The aim is to set the biaxial strain in the (110) plane so that AlBP2 (P-4m2) reaches a minimum optical phonon frequency of 173.4 cm⁻¹, to within 0.5 cm⁻¹. Calculations with PBEsol in Quantum ESPRESSO are used for this. Calculations can be run at -2.25, -1.5, -0.75 and 0 %, and at no other setting.

At 0 %, the starting point, the value is 179.7 cm⁻¹. The first setting was the outermost one available. Its value was too high. So the remaining choices all lie on one side. We try −0.75 % next and obtain 176.8 cm⁻¹. On a straight line through the last two results, the target lies at about −1.63 %. At −1.5 %, the nearest available setting, we get 173.6 cm⁻¹. That lies within the tolerance. The search is complete after three runs.